The aim is to find the biaxial strain in the (001) plane at which the strain normal to the plane of AlGa3InSb5 (Imm2) equals 2.78 % to within 0.30 %. Calculations were performed with MACE-MPA-0 in MACE. Within this data set, the setting takes the values -2.4, -1.2, +1.2 and +2.4 % only.

The initial calculation at −1.2 % yields 1.32 %.

The result is too low. The side of the next step is fixed by the fact that a crystal that is stretched in a plane usually gets thinner across it, and the run at −2.4 % gave 2.63 %.

With this result inside the tolerance, the search is complete. It required two runs.